Searching crystals of four elements for a wanted bulk modulus

Among 10 crystals of four elements, I'm looking for one whose bulk modulus comes to 70 GPa, within 5 GPa. Method: MACE-MPA-0+D3(BJ) in MACE, one candidate per run.

Earlier calculations give the formation energy of every candidate, listed below.

| candidate | structure | formation energy (eV/atom) |
|---|---|---|
| ScGaIn2O6 | R3 | -2.33 |
| Li2Mg2CO | R3m | -0.81 |
| Zr2HfTiO8 | C222 | -3.49 |
| Ti4Co4SbAs3 | P-43m | -0.77 |
| ScBiSb2Te6 | Pm | -0.42 |
| Al6Sb4AsP | C222 | -0.18 |
| GaIn7As2P6 | Pm | -0.20 |
| NaCaIn3P4 | P-43m | -0.29 |
| WMo3TeS7 | P3m1 | -0.86 |
| Ba2CaTi3O9 | Cmmm | -3.31 |

Among crystals of four elements, a higher formation energy has mostly gone with a lower bulk modulus in earlier results, so the search uses that as a guide.

I started with Ti4Co4SbAs3, which gives a bulk modulus of 194 GPa. Too high. Going to a higher formation energy, I picked Al6Sb4AsP (-0.18 eV/atom), which gives 69 GPa. This crystal fits the target of 70 GPa. The search ends here.